Selecting one of the crystals of three elements by its effective electron mass

Among 11 crystals of three elements, we look for one with an effective electron mass of 0.196 mₑ within 0.010 mₑ. The effective electron mass is calculated for one candidate at a time with LDA in CP2K 2026.2. All crystal structures had previously been relaxed using r2SCAN. The table below gives the band gap of each candidate. All values come from earlier calculations.

```
candidate        band gap (eV)
MgZnO2 (P-3m1)             1.8
SiGe5N8 (Pm)               2.7
MgB2H8 (P4_2nm)            5.3
Na3AlP2 (Ibam)             1.3
AlB5N6 (R3)                5.2
Cd5Te4Se (I-4)             0.4
Sc5Al3N8 (R-3m)            0.3
PbTiO3 (Amm2)              1.9
Al5BN6 (P3m1)              4.4
Ge2SiN4 (Cc)               2.8
K2SnCl6 (Fm-3m)            2.1
```

For crystals of three elements, earlier results link the band gap to the effective electron mass. Those with a larger band gap mostly have a larger effective electron mass. The search makes use of this trend.

For Ge2SiN4, the first candidate, the effective electron mass is 0.329 mₑ.

Too high a result calls for a smaller band gap. The candidate MgZnO2, at 1.8 eV, gives 0.293 mₑ.

Since the value is too high, Na3AlP2 is taken next for its smaller band gap of 1.3 eV. The result is 0.200 mₑ.

This value is within the tolerance. The search ends with this crystal, after three runs.